This entry determines, by rev-vdW-DF2 calculations in VASP, the thickness of a film with (11-20) faces at which Y (hcp) attains a work function of 2.98 eV within 0.01 eV. The structures used here had been relaxed beforehand with PBEsol, not with the method of the calculations themselves. I can only run calculations at the following settings: 3.6, 5.4, 7.2 and 9 Å.

Beginning with 9 Å, I get 3.19 eV. The first run used a setting at one end of the available range, and its result was too high. Only the settings on one side of it are left, so I run 5.4 Å next. It gives 3.07 eV.

I keep going the same way, to 3.6 Å, since the last step did not go far enough. It yields 2.98 eV. This meets the target of 2.98 eV within the tolerance, so no further run is needed.